The task is to find, among 11 crystals that contain gallium, a crystal whose band gap lies within 0.1 eV of 2.6 eV. Candidates are calculated one after the other with r2SCAN+rVV10 in VASP 6.6.1. Structural relaxation had been done earlier, with PBEsol.

Each candidate's mean atomic mass is known beforehand and is shown in the following table.

```
candidate,structure,mean atomic mass (u)
Ga2IrRu,Heusler,108.18
Ga5SbAs2P2,I-4m2,68.22
AlGa5N6,P3m1,38.30
Sr2TaGaN4,P4mm,60.24
GaIn3Sb3N,Pmm2,99.18
Ti2GaTlS6,Pmm2,56.22
LuAl2GaO6,Cm,39.47
GaCuO2,P6_3/mmc,41.32
AlGa2P3,Cc,43.23
ScGaAsP,R3m,55.14
Ga3AlN4,Cm,36.52
```

Since earlier results for crystals that contain gallium show that those with a higher mean atomic mass mostly have a smaller band gap, the mean atomic mass of each candidate offered a guide to where its band gap would lie.

1. The search starts with GaCuO2, which gives a band gap of 1.3 eV.
2. This is too low, so a crystal with a lower mean atomic mass is next: Ga3AlN4, whose mean atomic mass is 36.52 u. It gives 2.8 eV.
3. A straight line through the last two results puts the target at a mean atomic mass of about 37.16 u. Of the candidates left, AlGa5N6 comes nearest (38.30 u), and it gives 2.6 eV.

This crystal is the one that was looked for, and the search ends after three runs.